# In3Se2S (Cm): solving for the biaxial strain in the (001) plane that yields a given mean nearest-neighbour distance

We want to find the biaxial strain in the (001) plane at which In3Se2S (Cm) has a mean nearest-neighbour distance of 2.579 Å, give or take 0.003 Å. The runs use SevenNet-0+D3(BJ) in SevenNet. You can choose from -3, -1.5, 0, +1.5 and +3 %. Other settings cannot be run.

Our first setting is +3 %, which gives 2.623 Å. The current result is too high. It is known that stretching a crystal usually moves its atoms apart, so the search continues with 0 %. This gives 2.595 Å. From the last two runs, a linear estimate lands at about -1.7 %. The closest setting we have is -1.5 %. There the value is 2.580 Å. That is close enough to 2.579 Å, and the search ends after three runs.